We want to find, among 8 crystals with the half-Heusler structure, one with a formation energy of 0.0911 eV/atom (within 0.0200 eV/atom). Each candidate is calculated in turn using PBEsol+D3(BJ) in GPAW.

For each candidate, the known mean atomic mass is given in the following table.

```
candidate,mean atomic mass (u)
KAlSi,31
LiAlC,15
LiTlC,74
NaAlSi,26
LiInC,45
LiGaC,30
LiAlSi,21
AlInSi,57
```

In crystals with the half-Heusler structure, the mean atomic mass and formation energy have tended to move together in earlier results: a higher mean atomic mass mostly means a higher formation energy. That guides the search. The first candidate, KAlSi, gives 0.3292 eV/atom. The value is above the target. A crystal with a lower mean atomic mass is needed, so I took LiAlC (mean atomic mass of 15 u), and it gives -0.1492 eV/atom. The linear estimate from the last two results is a mean atomic mass of roughly 23 u. LiAlSi, with 21 u, is the closest of those left, and its result is -0.2164 eV/atom. LiAlSi does not follow the rule of thumb: its result is further from the target. So other factors besides the mean atomic mass play a role. Since the result is too low, I moved to a crystal with a higher mean atomic mass, namely LiGaC (30 u), which gives 0.0870 eV/atom. With this result the crystal counts as a match for 0.0911 eV/atom, and no further candidates need to be checked.